We want the biaxial strain in the (010) plane at which AgCNO (Cmcm) has a maximum zone-centre phonon frequency without LO shift of 2095.20 cm⁻¹, give or take 0.50 cm⁻¹. I used rVV10 in the unnamed code to find it. At the moment the only settings I can compute are -0.8, 0, +0.8 and +1.6 %.

I started at 0 %. That gives 2091.52 cm⁻¹. That is too low. One run doesn't show which way to go, so I made a second one at +1.6 %. It gives 2084.30 cm⁻¹. A straight line through the last two runs reaches the target at about −0.82 %. The nearest available setting is −0.8 %, which gives 2095.28 cm⁻¹. This is close enough to 2095.20 cm⁻¹. The search ends after three runs.